This search identifies, among 8 crystals of four elements, a crystal whose minimum direct gap equals 1.0 eV within 0.2 eV, calculating one candidate at a time (r2SCAN-L, VASP).

From earlier calculations, the candidates have the following formation energies:

| candidate | formation energy (eV/atom) |
|---|---|
| HfTi2SiC4 (P3m1) | -0.31 |
| Mg4CdSe3S2 (I-4m2) | -1.32 |
| RbAlC2O6 (R-3) | -2.02 |
| Mg2InCuS4 (I-42m) | -1.10 |
| Ga2CdGeAs4 (I-42m) | -0.26 |
| Ga2CdSiAs4 (I-42m) | -0.28 |
| LiAlC2O6 (R-3) | -2.03 |
| CsAlC2O6 (R-3) | -2.01 |

Guided by earlier results, in which crystals of four elements with a higher formation energy mostly show a smaller minimum direct gap, the search proceeds accordingly.

LiAlC2O6 is tried first, with a minimum direct gap of 5.5 eV. This is too high, so a crystal with a higher formation energy follows: HfTi2SiC4 (-0.31 eV/atom), giving 1.0 eV. The search stops here: this is the crystal sought.